## Determination of the biaxial strain in the (001) plane that gives LiC (Immm) a prescribed band gap

The question considered here is at which biaxial strain in the (001) plane the band gap of LiC (Immm) reaches 3.40 eV, to within 0.02 eV. It is answered by calculations with PBEsol in GPAW 26.7.0. Calculations can be performed only at the following settings: 0, +1.5, +3 and +4.5 %.

Starting at 0 %, one obtains 3.17 eV.

A value that is too low at the extreme setting used first confines the search to one side. Accordingly, the next run is made at +1.5 % and gives 3.29 eV.

Drawing a straight line through the two most recent results, one expects the target at roughly +2.9 %. At +3 %, the nearest setting to this, the value is 3.41 eV.

It agrees with the target of 3.40 eV within the tolerance, which concludes the search.